Calculations with PBEsol in GPAW were used to determine the share of Se replaced by S at which BiSbTeSe2 (single layer) attains an electron affinity of 4.80 eV, within 0.01 eV. Only the settings 0, 50, 75 and 100 % are accessible in the present set of runs.

We started at 100 %, which gives 4.88 eV. 75 % was tried next, because the first run, made at the end of the range of settings, gave a value that was too high and left candidates on one side only. It gave 4.84 eV. At 50 %, the setting closest to the linear estimate of 50 %, the result is 4.80 eV. Since this result is within the tolerance, no further runs were needed. In total, the search took three runs.